# Finding the biaxial strain in the (001) plane at which Ti2MnFe (P4/mmm) reaches a target mean nearest-neighbour distance

Calculations with CHGNet 0.3.0 in the chgnet package are used to find the biaxial strain in the (001) plane that brings the mean nearest-neighbour distance of Ti2MnFe (P4/mmm) to 2.573 Å, within 0.001 Å. Calculations can be done at 0, +0.75, +1.5 and +2.25 % and at no other setting.

At 0 %, the first run gives 2.564 Å. It is known that stretching a crystal usually moves its atoms apart. With the current value too low, the search continues at +1.5 %, which yields 2.573 Å. The result lies close enough to 2.573 Å, so the search stops after two runs.